Finding a crystal with a target volume per atom among crystals of three elements

We searched 11 crystals of three elements for one with a volume per atom of 22.957 Å³, to within 0.600 Å³. Candidates were calculated one after the other with PBE in VASP.

Before the search, the mean atomic mass of each candidate was already available. It is listed below.

| candidate | mean atomic mass (u) |
|---|---|
| CoPd3Si8 (R-3m) | 50.24 |
| Ti3SeS2 (P-6m2) | 47.78 |
| SiCO4 (P-3m1) | 17.35 |
| In2CdSe4 (I-42m) | 93.99 |
| Ga5In3P8 (P3m1) | 58.80 |
| TaWSi2 (R-3m) | 105.24 |
| Cs2PtI6 (Fm-3m) | 135.81 |
| RbCd4P3 (R-3m) | 78.50 |
| LiTe2O6 (Fd-3m) | 39.79 |
| Ca2Ni7P4 (Pmn2_1) | 47.30 |
| Eu2CdHg (Heusler) | 154.23 |

Earlier results for crystals of three elements show that those with a higher mean atomic mass mostly have a larger volume per atom. We use this to guide the choice of candidates.

Starting with In2CdSe4, we obtain a volume per atom of 30.134 Å³. Too high a value calls for a lower mean atomic mass. The next candidate is Ga5In3P8, at 58.80 u, and it gives 22.915 Å³. This crystal is the one we were looking for, and the search ends here.